### Steering InN (rock salt) towards a target lattice parameter a through the share of In replaced by Nb

The question is simple: for which share of In replaced by Nb does the lattice parameter a of InN (rock salt) come to 4.4467 Å, within a margin of 0.0100 Å? Calculations with PET-OMAD-S in UPET supply the answer. The calculations can only be run at a fixed set of settings, however: 0, 25, 75 and 100 %.

We begin at 0 %, which yields 4.6515 Å.

The search began at an extreme setting, and the result came out too high. That leaves settings on one side only. Trying 75 % next gives 4.4525 Å.

That lies within the tolerance, and no further runs are needed.